Among 14 crystals of space group Amm2, we look for a minimum optical phonon frequency of 31 cm⁻¹, to within 5 cm⁻¹, running PET-OMat-S in UPET for one candidate after another.

Known values of the bulk modulus, from earlier calculations, for each candidate:

<table>
<tr><th>candidate</th><th>bulk modulus (GPa)</th></tr>
<tr><td>Fe3CoAuPd</td><td>127.56</td></tr>
<tr><td>Si7C</td><td>96.06</td></tr>
<tr><td>Fe2CoNi2Pd3</td><td>155.96</td></tr>
<tr><td>MgZnCd2Te4</td><td>35.83</td></tr>
<tr><td>Ti3Nb2VN6</td><td>280.21</td></tr>
<tr><td>Ti2AlCo2Ir</td><td>174.91</td></tr>
<tr><td>Pd2Pt3RuSi3</td><td>193.92</td></tr>
<tr><td>CoCu</td><td>166.91</td></tr>
<tr><td>Ga3InSb4</td><td>41.56</td></tr>
<tr><td>TaNb5N6</td><td>321.31</td></tr>
<tr><td>ZrTiCr2Fe2</td><td>145.76</td></tr>
<tr><td>TiMn5Sn2</td><td>65.24</td></tr>
<tr><td>Zr2NbRu3Si3</td><td>191.53</td></tr>
<tr><td>VW2CN2</td><td>349.28</td></tr>
</table>

Among crystals of space group Amm2, earlier results show that a higher bulk modulus mostly goes with a higher minimum optical phonon frequency, and the choice follows this. First up: VW2CN2, with a minimum optical phonon frequency of 125 cm⁻¹. That is too high, so a crystal with a lower bulk modulus is next: Fe3CoAuPd, whose bulk modulus is 127.56 GPa. It gives 102 cm⁻¹. Too high. Turning to a lower bulk modulus, the next candidate is MgZnCd2Te4 (35.83 GPa), which gives 29 cm⁻¹. That matches the target of 31 cm⁻¹, so this is the crystal the search was looking for. Total: three runs.